## Selecting a crystal by net spin moment per atom among crystals that contain ruthenium

The aim is to find, among 9 crystals that contain ruthenium, one with a net spin moment per atom of 0.294 μB, within 0.030 μB. Candidates are calculated one at a time with vdW-DF-C09 in SIESTA. All calculations start from structures relaxed with PBEsol. The table below lists the density of states near the Fermi level of each candidate, taken from earlier calculations.

| candidate | structure | DOS within 0.2 eV of the Fermi level (states/eV per atom) |
|---|---|---|
| FeRuAs2O6 | R3m | 0.63 |
| Co4Ru | C2/m | 1.52 |
| VRuBi2O6 | P4/mmm | 0.62 |
| Sr2RuSnO6 | I4/m | 0.49 |
| Ni2Cu2Ru | I4/mmm | 1.33 |
| FeRuSb2O6 | R3 | 0.62 |
| Co7Ru | P4/mmm | 1.46 |
| GaRu3 | Fm-3m | 0.91 |
| AlRuBi2O6 | R-3 | 0.44 |

Earlier results for crystals that contain ruthenium show that those with a higher density of states near the Fermi level mostly have a larger net spin moment per atom, and this guides the choice.

First, Sr2RuSnO6 is calculated, giving 0.197 μB.

Too low. Next comes VRuBi2O6, whose density of states near the Fermi level is higher at 0.62 states/eV per atom, and it gives 0.058 μB.

The result for VRuBi2O6 moved away from the target, against the rule of thumb, so density of states near the Fermi level is not all that counts. The search goes on. Since the result is too low, GaRu3 is chosen for its higher density of states near the Fermi level (0.91 states/eV per atom). It gives 0.314 μB.

This meets the target: GaRu3 gives 0.314 μB, after three runs.